Using PBEsol in Elk, I calculate the density of states near the Fermi level of one candidate at a time, looking among 11 crystals that contain titanium for a value of 1.17 states/eV per atom within 0.04 states/eV per atom. The geometries come from an earlier relaxation with LDA.

Known values of the mean atomic mass for the candidates:

```
candidate   structure  mean atomic mass (u)
TiMo             R-3m                    72
Ti3Hg      Cu3Au type                    86
TiN         rock salt                    31
Ba2TiSbS6       P-3m1                    64
TiMo             Cmme                    72
TiWC2            R-3m                    64
TiH          P4_2/mmc                    24
TiAg           P4/nmm                    78
TiTaCo6        P4/mmm                    73
TiMo             Cmmm                    72
TiSi             Cmmm                    38
```

Guide for the choice: in earlier results for crystals that contain titanium, crystals with a higher mean atomic mass have mostly had a higher density of states near the Fermi level.

My first run is for TiWC2. The density of states near the Fermi level is 0.30 states/eV per atom. The result is below the target. Next is Ti3Hg, whose mean atomic mass is higher at 86 u. It gives 1.18 states/eV per atom. That puts it within the tolerance of the target, so this is the crystal sought, found after two runs.